## The density of Ga3InO6 (Cm) and the biaxial strain in the (100) plane needed to reach a given value

We now ask at which biaxial strain in the (100) plane the density of Ga3InO6 (Cm) reaches 5.991 g/cm³, to within 0.010 g/cm³, and we answer this with calculations using PBEsol in VASP. In answering this, we are restricted to the settings at which a run can be made, namely -2.4, -1.6, -0.8 and 0 %.

The first run, at −1.6 %, gives 6.177 g/cm³. So far the result is too high. Physics tells us that stretching a crystal usually lowers its density, and following that hint we move to −0.8 %, where the value comes out at 6.071 g/cm³. By a linear estimate from the last two runs, the target should lie at about −0.20 %. The run at 0 %, the nearest setting available, gives 5.986 g/cm³. Since this is within the tolerance of the target, the search ends at this point.